We look for the biaxial strain in the (001) plane at which YNi2B2C (I4/mmm) has a volume per atom of 10.97 Å³, within 0.02 Å³. The runs use PET-OMat-S in UPET. Admissible settings: -2, -1, 0, +1 and +2 %. No intermediate values can be computed.

The first run, at 0 %, gives 10.86 Å³.
The value so far is too low. Since stretching a crystal usually gives it more volume, the next run uses +1 %. It gives 10.96 Å³.
This meets the target 10.97 Å³ within the tolerance. The search ends, having taken two runs.